This search looks for the number of layers at which the band gap of PtO2 (CdI2 type) equals 1.73 eV, with a tolerance of 0.02 eV. The calculations are done with r2SCAN+D3(BJ) in GPAW 26.7.0. No setting other than 1, 2, 3 and 4 layers is available for a run.

Starting at 2 layers, the calculation returns 1.86 eV. This is too high, and one run does not show which direction to take. A second run at 1 layer gives 2.08 eV. That step moved away from the target, so the search turns to 3 layers, on the opposite side. The result is 1.77 eV. Since the last change fell short of the target, the search goes further, to 4 layers. It yields 1.73 eV. This is within the tolerance, and the search ends.

The runs described above are listed below in the order in which they were made.

```
layers  band gap (eV)
2                1.86
1                2.08
3                1.77
4                1.73
```